Which of 10 crystals of space group P3m1 that contain phosphorus has a minimum direct gap of 0.438 eV, within 0.070 eV? We answer this by calculating the minimum direct gap of one candidate after another with PBEsol in VASP. The candidates and their known mean atomic mass are as follows.

| candidate | mean atomic mass (u) |
|---|---|
| Ca2PCl | 36.65 |
| Ga6AsP5 | 54.01 |
| Ga5BP6 | 45.44 |
| Ga3InB2P6 | 44.29 |
| In6AsP5 | 76.56 |
| AlBSbP | 47.63 |
| Al6AsP5 | 32.64 |
| B3P2N | 18.06 |
| SrZn2AsP | 64.86 |
| InBSbP | 69.59 |

For crystals of space group P3m1 that contain phosphorus, earlier results indicate that the minimum direct gap is mostly smaller where the mean atomic mass is higher. This trend guides the search.

The first candidate is Ga6AsP5, with a calculated minimum direct gap of 1.257 eV. To lower the result, we select InBSbP, with a higher mean atomic mass of 69.59 u. Its value is 0.476 eV. It is the crystal that was looked for, and the search ends here.